Which of 10 crystals of space group R-3m has a volume per atom of 21.2 Å³, within 0.6 Å³? To answer this, PBE+D3(BJ) calculations are run in the unnamed code on one candidate after another. The mean atomic mass of every candidate is already known and is listed in the following table.

```
candidate  mean atomic mass (u)
Hg                          201
As                           75
RbAs2                        78
BiSb2                       151
MoS2                         53
CoO                          37
SnBi2Te4                    150
InSe                         97
Sb                          122
P                            31
```

Among crystals of space group R-3m, earlier results show that those with a higher mean atomic mass mostly also have a larger volume per atom. This trend guided the choice of candidates. The first candidate is Hg, and its volume per atom comes out as 25.1 Å³. Since the result lies above the target, the next candidate should have a lower mean atomic mass. This is BiSb2, with 151 u, and its calculation gives 30.2 Å³. With BiSb2, the result moved in the direction opposite to the one suggested by the mean atomic mass. The rule of thumb is thus only approximate, and the search proceeds. Since the result lies above the target, the next candidate should have a lower mean atomic mass. This is InSe, with 97 u, and its calculation gives 29.5 Å³. With the result too high, CoO is chosen next for its lower mean atomic mass of 37 u. It gives 9.3 Å³. The last two results define a straight line that reaches the target at a mean atomic mass of about 72 u. Of the candidates not yet calculated, As (75 u) is closest, and its result is 20.9 Å³. This crystal therefore meets the target of 21.2 Å³, and no further candidates need to be examined.